The share of Se replaced by S required for a target lattice parameter c of CdPbTeSe (R3m)

The task is to find the share of Se replaced by S at which CdPbTeSe (R3m) has a lattice parameter c of 7.4268 Å, within 0.0060 Å, using PBE in VASP. Calculations are available only at the following settings: 0, 33.3, 66.7 and 100 %.

The first run, at 66.7 %, gives 7.4722 Å. The value is too high. With only one run the direction is unknown, so a second run follows at 33.3 %, giving 7.5084 Å.

Since the last step went in the wrong direction, the search turns to 100 %, which gives 7.4243 Å. The value falls inside the tolerance around the target, 7.4268 Å, and the search ends.

The runs appear in the table below in the order in which they were carried out.

| share replaced (%) | c (Å) |
|---|---|
| 66.7 | 7.4722 |
| 33.3 | 7.5084 |
| 100 | 7.4243 |